Among 15 crystals that contain sulfur, we want one with a shear modulus of 28.07 GPa, accepting a deviation of up to 1.00 GPa. The candidates are run one by one with PBE+D3(BJ) in GPAW. We start from the formation energy of each candidate, which earlier calculations provide:

\begin{tabular}{lrr}
\hline
candidate & structure & formation energy (eV/atom) \\
\hline
GeSeS & P6\_3mc & -0.25 \\
TiS2 & CdI2 type & -1.43 \\
SnSeS & P3m1 & -0.45 \\
GeS2 & P4\_2/nmc & -0.41 \\
MoS2 & R3m & -1.02 \\
ZrS2 & CdI2 type & -1.69 \\
Hf3Se5S & P3m1 & -1.40 \\
SiS2 & I-42d & -0.74 \\
Ga4SeS3 & Cm & -0.68 \\
Au2WS4 & P-42m & -0.22 \\
Ga4Te2SeS & P3m1 & -0.44 \\
Mo3SnS8 & P-6m2 & -0.74 \\
NbS2 & CdI2 type & -1.16 \\
GaInS2 & P-3m1 & -0.64 \\
ZrSnS4 & P-3m1 & -1.12 \\
\hline
\end{tabular}

Within crystals that contain sulfur, earlier results link a higher formation energy to a lower shear modulus in most cases. This relation shapes the choice of candidates.

The first candidate is GeSeS, and its shear modulus comes out as 22.11 GPa. Since the value is too low, we picked GaInS2, which has a lower formation energy of -0.64 eV/atom. The result is 18.68 GPa. This is a step away from the target. GaInS2 does not follow the rule of thumb, so the formation energy cannot be the whole story. Since the value is too low, we picked ZrSnS4, which has a lower formation energy of -1.12 eV/atom. The result is 25.76 GPa. The last two results define a straight line that reaches the target at a formation energy of about -1.28 eV/atom. Among those left, Hf3Se5S is closest (-1.40 eV/atom), and its result is 27.76 GPa. This is within the tolerance, so this crystal is the one sought.